**Pressure that gives Ga2BiAs (P-4m2) the wanted density**

The goal is a density of 8.01 g/cm³ for Ga2BiAs (P-4m2), within 0.01 g/cm³. The setting varied is the pressure. Calculations use r2SCAN in the unnamed plane-wave code. Calculations are restricted to the settings 0, 0.5, 1, 1.5 and 2 GPa.

The search starts at 0 GPa. The result is 7.75 g/cm³. The current value is too low. It is known that pressure raises the density. The search therefore moves to 1 GPa, which gives 7.89 g/cm³. The linear estimate through the two latest points is 1.86 GPa. Rounded to an available setting, this is 2 GPa. The calculation there gives 8.02 g/cm³. This value lies within the tolerance. The search is complete after three runs.

The table below lists all runs described above, in the order in which they were made.

| pressure (GPa) | density (g/cm³) |
|---|---|
| 0 | 7.75 |
| 1 | 7.89 |
| 2 | 8.02 |